Which of 16 crystals that contain germanium has a density of 6.975 g/cm³, within 0.200 g/cm³? The density is calculated with PBEsol in GPAW, one candidate at a time. The mean atomic mass of each candidate is already known:

| candidate | mean atomic mass (u) |
|---|---|
| SiGe3Pb2 (P3m1) | 110 |
| TiMoGe4 (P2/c) | 72 |
| SiGe2SnO8 (P-1) | 35 |
| Fe6RuGe (P4/mmm) | 64 |
| Ge3Pb4C (Amm2) | 132 |
| Pt6SiGe2 (P-62m) | 149 |
| HfFe6Ge6 (P6/mmm) | 73 |
| Au4SiGeSb4 (Amm2) | 138 |
| Ta3Si4Ge2 (Fmm2) | 89 |
| Si2GeC (Cmm2) | 35 |
| Hf2GeSnO8 (Cmmm) | 56 |
| Si3Ge (R-3m) | 39 |
| ZrHf3Si3Ge (Pm) | 98 |
| Cs2HgGeBr6 (P4/mmm) | 102 |
| ZrHfTiGeO8 (P222) | 43 |
| HfTiSi2Ge2 (F222) | 71 |

Earlier results for crystals that contain germanium show that a higher mean atomic mass mostly goes with a higher density. This guides the choice of candidates.

The first candidate is ZrHf3Si3Ge, with a density of 9.499 g/cm³. Too high. Next is a crystal with a lower mean atomic mass: HfTiSi2Ge2, at 71 u. It gives 7.555 g/cm³. Drawing a straight line through the two most recent results points to a mean atomic mass of roughly 63 u. Among the candidates left, Fe6RuGe lies closest, at 64 u, and its calculation returned 9.077 g/cm³. The result for Fe6RuGe moved away from the target, against the rule of thumb, so mean atomic mass is not all that counts. A lower mean atomic mass should lower the result, so Si3Ge (39 u) is calculated next, giving 2.913 g/cm³. The last two results, joined by a straight line, suggest a mean atomic mass of about 55 u. The nearest candidate still available is Hf2GeSnO8 at 56 u. It gives 8.012 g/cm³. Following a linear estimate, the target should lie at a mean atomic mass of about 53 u. No remaining crystal is closer to this than ZrHfTiGeO8, at 43 u. Its result is 6.981 g/cm³. That is close enough to the target, and this crystal is the one looked for.